### Which of the crystals that contain tantalum reaches a target volume per atom

The question is which of 12 crystals that contain tantalum has a volume per atom of 16.901 Å³, within 0.200 Å³. To answer it, the volume per atom is calculated with PBE in VASP 6.6.1, one candidate after the other. For every candidate, the mean atomic mass is known in advance and given below.

| candidate | mean atomic mass (u) |
|---|---|
| TaNb4P5 (P-6m2) | 71 |
| LaYTa2O8 (C2) | 60 |
| Ta2CrB2 (P4/mbm) | 87 |
| Ta3Nb3PN5 (C2) | 77 |
| MgTaNbO6 (P4_2nm) | 44 |
| TaNbW3 (I4mm) | 165 |
| TaMo (Cmmm) | 138 |
| NaLiTaNbO6 (Cm) | 40 |
| Ta4FeP (P4/mcc) | 135 |
| Ta2Nb4C3N3 (Pm) | 68 |
| TaV2RuCN3 (P3m1) | 55 |
| TaO2F (P4_2/mmc) | 58 |

Among crystals that contain tantalum, a higher mean atomic mass mostly goes with a larger volume per atom, according to earlier results. The search uses this to choose the next candidate.

First in line is LaYTa2O8, with a calculated value of 13.307 Å³.

This is too low, so a crystal with a higher mean atomic mass is tried next: TaMo, whose mean atomic mass is 138 u. It gives 16.903 Å³.

This meets the target: TaMo gives 16.903 Å³.